**Search for a target minimum optical phonon frequency among crystals of space group P2_13**

Among 11 crystals of space group P2_13, a crystal with a minimum optical phonon frequency of 137.2 cm⁻¹, within 3.0 cm⁻¹, is sought. Candidates are calculated one after another with PET-MAD-S 1.6, using UPET 0.3.1. For each candidate, the mean nearest-neighbour distance has already been calculated. The values are as follows.

| candidate | mean nearest-neighbour distance (Å) |
|---|---|
| AlCo | 2.3573 |
| OsPb | 2.7622 |
| PtSbAs | 2.5776 |
| OsSi | 2.3692 |
| CoGe | 2.3466 |
| PdSi | 2.5381 |
| NiSi | 2.3170 |
| OsGe | 2.4024 |
| RuSi | 2.3773 |
| PtSi | 2.4491 |
| SnSO | 2.2917 |

Earlier results show a trend for crystals of space group P2_13: those with a larger mean nearest-neighbour distance mostly have a lower minimum optical phonon frequency. Candidates are chosen with this in mind.

Beginning with PdSi, the calculation yields a minimum optical phonon frequency of 90.5 cm⁻¹.

Because the result lies below the target, the choice falls on a crystal with a smaller mean nearest-neighbour distance, namely AlCo (2.3573 Å). The calculated value is 167.6 cm⁻¹.

A linear estimate through the last two points indicates a mean nearest-neighbour distance of about 2.4286 Å for the target. The remaining candidate nearest to this is PtSi, at 2.4491 Å, which gives 49.0 cm⁻¹.

Joining the last two results by a straight line places the target near a mean nearest-neighbour distance of 2.3808 Å. Among the candidates left, RuSi (2.3773 Å) is the closest, and its calculation yields 137.8 cm⁻¹.

The crystal thus meets the target of 137.2 cm⁻¹, and the search concludes.